# The effective hole mass of crystals that contain tungsten and a search for a set value

There are 12 crystals that contain tungsten to choose from. We want one with an effective hole mass of 0.849 mₑ, give or take 0.009 mₑ. We calculate one candidate at a time with LDA in GPAW 26.7.0. The structures used here come from an earlier relaxation with r2SCAN+D3(BJ).

For each candidate, the band gap is already known from earlier calculations. The table shows these values.

```
candidate	structure	band gap (eV)
W4TeSe3S4	Pm	0.757
WTeSe	P6_3mc	0.780
WMoTeS3	Pm	0.835
WSeS	P-3m1	0.783
W2MoSe2S4	Cm	0.915
W2Mo2TeSe7	Pm	0.771
W3MoTe2Se2S4	Pm	0.647
W2Se3S	C2/m	0.882
WMoSe2S2	Cm	0.780
WMoSe4	Pmma	0.820
W3MoTe3SeS4	Pm	0.580
W3MoTeSe3S4	Pm	0.609
```

I used a trend from earlier results for crystals that contain tungsten. In these, a larger band gap mostly comes with a smaller effective hole mass.

1. We start with WMoTeS3. The result is 0.944 mₑ.
2. The result is above the target. The next candidate should have a larger band gap. We choose W2MoSe2S4, at 0.915 eV. It gives 0.775 mₑ.
3. The last two results give a linear estimate of about 0.880 eV for the band gap. Among those left, W2Se3S is nearest, at 0.882 eV. It gives 0.855 mₑ.

This is within the tolerance of the target. So this is the crystal we were looking for.